At which biaxial strain in the (001) plane does the density of GeSnSeS3 (P1) come to 3.73 g/cm³, within 0.01 g/cm³? Calculations with r2SCAN in the unnamed code answer this. The data set covers -1.5, 0, +1.5 and +3 % and no intermediate settings.

The search opens with a run at 0 %, which gives 3.68 g/cm³.
It is known that stretching a crystal usually lowers its density. With the current value too low, the next setting is -1.5 %, and it gives 3.73 g/cm³.
The run at -1.5 % meets the target with 3.73 g/cm³. In total, two runs were needed.